## Target bulk modulus within a group of crystals that contain oxygen

Target: a bulk modulus of 146.9 GPa, within 7.0 GPa. Candidates: 13 crystals that contain oxygen. Each is calculated in turn with r2SCAN in VASP.

The table below gives the volume per atom of every candidate. These values come from earlier calculations.

```
candidate,structure,volume per atom (Å³)
TiO2,fluorite,9.2
RuO2,Pa-3,9.5
Mg2TaSb3O12,Cmm2,11.3
Y2O3,P-3m1,13.5
Cd2SnO4,Pbam,12.8
SrCaO2,P4/mmm,15.7
Ba2NiWO6,Fm-3m,13.2
KLaZr2O6,P4/mmm,14.1
TiSi3O8,Cmmm,8.4
ZrHfO4,I4_1/a,11.1
BaGe2PbO6,Fm-3m,11.7
SnPbO3,R-3,17.2
ScWO4,Cmmm,11.7
```

For crystals that contain oxygen, earlier results indicate that the bulk modulus is mostly lower where the volume per atom is larger. The search uses this to decide which candidate to try.

SnPbO3 is calculated first. It gives 36.1 GPa. The result is below the target. Y2O3 has a smaller volume per atom (13.5 Å³) and is tried next. It gives 152.7 GPa. This is the crystal searched for. The search ends.